The aim of this search is a density of states near the Fermi level of 0.557 states/eV per atom within 0.020 states/eV per atom among 8 crystals that contain tungsten. The density of states near the Fermi level of each candidate was calculated individually with PBEsol in VASP. The mean nearest-neighbour distance of each candidate is known from earlier calculations and is listed below.

```
candidate  structure  mean nearest-neighbour distance (Å)
TaWN2         P4/mmm                                2.163
Co3Pd3PtW      P-4m2                                2.580
ReWO6         P4/mmm                                1.884
W6Mo            C2/m                                2.728
WSi4C5           R3m                                1.899
Nb3W5            R32                                2.621
W3Mo3B2P2       Amm2                                2.257
NbW             Amm2                                2.745
```

In earlier results for crystals that contain tungsten, the ones whose mean nearest-neighbour distance is larger mostly have a density of states near the Fermi level that is higher. This trend, which I apply only within crystals that contain tungsten, guided the choice.

The density of states near the Fermi level of TaWN2, the first candidate, is 0.487 states/eV per atom.

To raise the result, I turned to W3Mo3B2P2, which has a larger mean nearest-neighbour distance of 2.257 Å. Its result is 0.546 states/eV per atom.

With this result, the crystal meets the target value 0.557 states/eV per atom, and no further candidates were needed.